Calculations with G0W0@r2SCAN, done in VASP, are used to find the biaxial strain in the (0001) plane at which the minimum direct gap of W2TeSe2S (P3m1) comes to 1.26 eV, within a tolerance of 0.02 eV. Before these calculations, all structures were relaxed with HSE06+D3. For reference, the available settings are -0.8, 0, +0.8 and +1.6 %, and no others.

The search starts at 0 %, with a result of 1.37 eV. With the value too high and only one point so far, we add a run at +1.6 %, which gives 1.15 eV. From the last two runs, a linear estimate gives roughly +0.80 %. The next run is at +0.8 %, the nearest available setting, with a result of 1.27 eV. This falls within the tolerance, so the search is complete.